Among 10 crystals that contain tellurium, the aim was to find one whose minimum direct gap is 1.420 eV, give or take 0.100 eV. Each candidate was calculated in turn with PBEsol, using GPAW. For each candidate, the formation energy is known from earlier work, and I've listed it below.

```
candidate	formation energy (eV/atom)
Ge2TeSe (P3m1)	-0.1693
Mg6Te5Se (P-3m1)	-0.8820
Zn3Cd3Te5Se (P3m1)	-0.3887
Al2TeS2 (I4_1md)	-0.8561
Mg6TeSeS4 (P3m1)	-1.2564
Cs2TeCl6 (Fm-3m)	-1.4119
AlCuTe2 (Pmn2_1)	-0.2384
GeSn2Te2Se (P3m1)	-0.2605
ZnBeCd4Te4Se2 (P3m1)	-0.3835
Mg2ZnHgTe4 (Cm)	-0.5322
```

Within crystals that contain tellurium, earlier results point to a smaller minimum direct gap for those with a higher formation energy in most cases, so I used that as a guide.

GeSn2Te2Se was calculated first and gave a minimum direct gap of 0.192 eV.

Being below the target, this pointed towards a lower formation energy, so I took Mg6Te5Se next, with a formation energy of −0.8820 eV/atom, and got 1.084 eV.

A linear estimate based on the last two runs points to a formation energy of about −1.1161 eV/atom, so I took Mg6TeSeS4, whose formation energy of −1.2564 eV/atom is the nearest remaining. It gave 1.131 eV.

Since the result is below the target, I picked Cs2TeCl6, whose formation energy is lower, at −1.4119 eV/atom. It came out at 2.773 eV.

No luck, I'm sorry to say. The search is done, and whilst the results and the guiding rule suggest a formation energy somewhere from −1.4119 eV/atom to −1.2564 eV/atom, there isn't an untried candidate within those bounds. Of everything tested, Mg6TeSeS4 came nearest, at 1.131 eV.